**Finding the biaxial strain in the (001) plane that gives GaInTeSe (Fmmm) a chosen density**

At which biaxial strain in the (001) plane does the density of GaInTeSe (Fmmm) reach 5.57 g/cm³, within 0.01 g/cm³? Calculations with r2SCAN in VASP 6.6.1 answer this. The available settings are limited to 0, +0.75, +1.5 and +2.25 %.

The search begins at +1.5 %, which gives 5.54 g/cm³. So far the value is too low. It is known that stretching a crystal usually lowers its density. This points to +0.75 % as the next setting. The result is 5.59 g/cm³. No setting meets the target. The target 5.57 g/cm³ falls between the results for +0.75 % and +1.5 %, which are neighbours. Both miss the tolerance. The nearer one is +0.75 %, at 5.59 g/cm³. Linear interpolation gives about +1.05 %.